## Which of the crystals that contain cadmium has the wanted band gap

The task is to pick from 12 crystals that contain cadmium one whose band gap is 5.530 eV, to within 0.200 eV. I run TASK calculations in VASP for one candidate after another. I took the crystal structures from earlier relaxations with r2SCAN.

For every candidate the mean atomic mass is known beforehand:

```
candidate  structure  mean atomic mass (u)
CdF2        fluorite                  50.1
MgCdPb2P4        I-4                  84.4
TiCdN2          P3m1                  47.1
CdO2            Pa-3                  48.1
Cd4Bi2O       I4/mmm                 126.2
CdGeP2         P-4m2                  61.7
CdSnSb2        P-4m2                 118.7
CaCd3O4        Pm-3m                  55.2
CaCd3F8        Pm-3m                  44.1
ZnCdHgSe3       Imm2                 102.5
CdSnO3           R3c                  55.8
HfCdO3           R-3                  67.8
```

In earlier results for crystals that contain cadmium, the band gap is mostly smaller when the mean atomic mass is higher. This tells me which candidate to try.

For CdSnSb2, my first candidate, I obtain 0.000 eV. The result is below the target. Next I try CaCd3F8, whose mean atomic mass is lower (44.1 u), and obtain 6.052 eV. A linear estimate from the last two results gives a mean atomic mass of about 50.5 u. The closest remaining candidate is CdF2 (50.1 u), which yields 5.433 eV. The result is within the tolerance, so this is the crystal I wanted.